Calculations with r2SCAN in GPAW 26.7.0 are used to find the share of S replaced by Se at which ReWS4 (single layer) attains a film height of 3.251 Å, to within 0.020 Å. Runs can be carried out at 0, 25, 50, 75 and 100 %, and at no other setting.

At 50 %, the initial run gives 3.418 Å. This value is too high, and a single run does not show which direction to take, so a second run is made at 25 %. It gives 3.258 Å. The target of 3.251 Å is thereby met within the tolerance, and the search ends after two runs.